A search over strain along [1-100] under uniaxial stress for a target transverse strain of FeCoSi4 (R-3m)

Using PET-OMat-S in UPET, we look for the strain along [1-100] under uniaxial stress at which the transverse strain of FeCoSi4 (R-3m) comes to -0.448 %, with a tolerance of 0.070 %. The calculations are possible at -2.4, -1.2, +1.2 and +2.4 % and at no other setting.

At -2.4 %, our first run yields 0.896 %. So far the result is too high. We know that a crystal that is stretched in one direction usually shrinks across it. This points to -1.2 %, which yields 0.408 %. A linear estimate from the last two points puts the target at about +0.9 %. The closest setting available is +1.2 %, and it yields -0.265 %. A straight line through the last two runs reaches the target at about +1.9 %. The nearest available setting is +2.4 %, which gives -0.606 %. Settings +1.2 % and +2.4 % sit next to each other, and their results enclose -0.448 %. Neither one is close enough, so the search ends without a match. The nearest result comes from +2.4 % (-0.606 %). Interpolating linearly between them gives about +1.8 %.

To keep track of the steps, the table below sets out every run in the order in which it happens.

```
strain (%),transverse strain (%)
-2.4,0.896
-1.2,0.408
1.2,-0.265
2.4,-0.606
```